Calculations with PBE in GPAW 26.7.0 show at which biaxial strain in the (001) plane the maximum atomic spin moment of BaMnGe (P4/nmm) comes to 3.293 μB, within 0.006 μB. The available settings are -2.4, -1.6, -0.8 and 0 %. No others can be used.

We start at -2.4 %. The result is 3.218 μB. The search started from an extreme setting. That run gave a value that was too low. All remaining settings therefore lie on one side. The next choice was -1.6 %, which gave 3.250 μB. Drawing a straight line through the last two results gives about -0.52 %. The run at -0.8 %, the nearest setting, yields 3.281 μB. The step helped but was too small. Going on to 0 % gives 3.312 μB. Two neighbouring settings, -0.8 % and 0 %, bracket the target of 3.293 μB. Their results both fall outside the tolerance. No other settings lie between them. The best is -0.8 %, with 3.281 μB. Interpolating in a straight line gives about -0.49 %.